Calculations with GFN1-xTB in tblite are used to locate the strain along [001] under uniaxial stress at which Ti5MoN6 (C2/m) has a volume per atom of 9.077 Å³, within 0.006 Å³. Calculations are available only at -3.6, -2.4, -1.2 and 0 %.

The initial run is made at 0 % and gives 9.092 Å³. It is known that stretching a crystal usually gives it more volume. Given a result that is too high, the search continued with -2.4 %, which gave 9.028 Å³. Because the target lies between the values at -2.4 % and 0 %, the search continues at -1.2 %, where the result is 9.060 Å³. The search ends without a suitable setting. The target 9.077 Å³ lies between the results for the neighbouring settings -1.2 % and 0 %, but neither falls within the tolerance. The closest is 0 %, with 9.092 Å³, and a straight line between the two results reaches the target at about -0.6 %.